The task here is to pick out, from 15 crystals of space group C2/m, one with a mean nearest-neighbour distance of 2.6039 Å to within 0.0300 Å. The mean nearest-neighbour distance is calculated one crystal after another, using LDA in SIESTA. Each candidate's mean atomic mass is already available. The list:

| candidate | mean atomic mass (u) |
|---|---|
| Ta3Nb4N7 | 72.32 |
| HfTeSe | 128.35 |
| Na3Li3Br2Cl4 | 32.62 |
| Sr2HfPbO6 | 65.69 |
| TiSn2S6 | 53.07 |
| GaSbS3 | 57.53 |
| Mg2SiGeO6 | 24.53 |
| Cr2CuAgO4 | 42.43 |
| V2NiS4 | 41.26 |
| MgZn2C3N6 | 22.93 |
| NaLi5Br2Cl4 | 29.94 |
| Ti4CN3 | 30.69 |
| VPt2Te6 | 134.08 |
| TaPt5 | 192.73 |
| MnCoPd2 | 81.68 |

For crystals of space group C2/m, previous results show the mean nearest-neighbour distance is mostly larger where the mean atomic mass is higher. We use this to pick the next candidate. First candidate: TiSn2S6. Its mean nearest-neighbour distance comes out at 2.4915 Å. Too low. Going to a higher mean atomic mass, I picked Sr2HfPbO6 (65.69 u), which gives 2.1391 Å. Against the rule of thumb, Sr2HfPbO6 moved away from the target. Mean atomic mass is a guide, not the whole story. As the result falls short of the target, the search turns to a crystal with a higher mean atomic mass, namely VPt2Te6 (134.08 u), and obtains 2.6836 Å. A straight line through the last two results puts the target at a mean atomic mass of about 124.07 u. Among the remaining candidates, HfTeSe comes nearest, at 128.35 u. It gives 2.6950 Å. With HfTeSe, the result moved off target despite its mean atomic mass. The search goes on. To bring the value down, we picked MnCoPd2, with a lower mean atomic mass of 81.68 u, and obtained 2.5906 Å. That is the one. Finished after five runs.